We seek, among 12 crystals of space group P-4m2, a crystal whose mean nearest-neighbour distance equals 2.577 Å to within 0.006 Å, calculating the mean nearest-neighbour distance of each candidate in turn with VASP 6.6.1 using r2SCAN.

For all candidates the mean atomic mass is available in advance, as the following table shows.

| candidate | mean atomic mass (u) |
|---|---|
| RhIrMo6 | 108.9 |
| Hf4SiGeSn2O16 | 54.5 |
| Ga4Sb3P | 84.4 |
| Pb2SeS | 131.4 |
| Ti2CoIrSb2 | 98.4 |
| Al4Sb3P | 63.0 |
| TaIr2Mo5 | 130.6 |
| CdSnP2 | 73.3 |
| MgCu2Se2 | 61.9 |
| ZrTi3Se8 | 72.2 |
| Pt2WMo5 | 131.7 |
| Mg3Zn3Se4S2 | 54.1 |

Earlier results for crystals of space group P-4m2 point to a common trend: where the mean atomic mass is higher, the mean nearest-neighbour distance is mostly larger as well. This relation guided the choice of candidates.

The search starts with Ga4Sb3P, for which the calculation gives 2.565 Å. Too low a result leads next to Ti2CoIrSb2, whose mean atomic mass of 98.4 u is higher, and the calculation gives 2.572 Å. The calculation for Ti2CoIrSb2 gives 2.572 Å, which meets the target, so two runs suffice.